**Screening films with (110) faces for a chosen ionisation energy**

To find the crystal among 12 films with (110) faces whose ionisation energy is 5.478 eV, within 0.100 eV, the candidates were calculated one by one with VASP 6.6.1 at the RPBE level. All calculations were done on structures that had previously been relaxed with PBE.

Earlier calculations provide the band gap of all the candidates, and these values are collected in the following table.

| candidate | crystal structure | film | band gap (eV) |
|---|---|---|---|
| HfSiO4(110) | F-43m | 11.7 Å | 0.7 |
| SiGe(110) | zinc blende | 6.0 Å, H-capped | 1.6 |
| InN(110) | zinc blende | 10.7 Å | 0.4 |
| ScN(110) | rock salt | 9.6 Å | 0.5 |
| AgCl(110) | rock salt | 11.9 Å | 1.2 |
| PbSe(110) | rock salt | 13.2 Å | 1.0 |
| BeSiN2(110) | I-42d | 5.8 Å | 3.0 |
| InAs(110) | – | 13 Å, As at the surface | 0.6 |
| TiSiO4(110) | I4_1md | 4.4 Å | 3.3 |
| SiO2(110) | rutile | 12.0 Å | 3.8 |
| K3Ag2Cl5(110) | – | 11 Å, Ag at the surface | 2.4 |
| ZnO(110) | zinc blende | 9.8 Å | 1.2 |

Earlier results for films with (110) faces show that those with a larger band gap mostly also have a higher ionisation energy, and this trend was used to guide the choice of candidates. The first candidate is K3Ag2Cl5(110), whose ionisation energy comes out as 6.912 eV. Because the last result is too high, ZnO(110) was taken next, as its band gap of 1.2 eV is smaller, and the calculation gives 5.805 eV. A straight line through the last two results puts the target at a band gap of about 0.8 eV. Of the remaining candidates, HfSiO4(110) comes closest with 0.7 eV, and it gives 5.409 eV. This is close enough to the target of 5.478 eV, so this crystal is the one that was sought, found after three runs.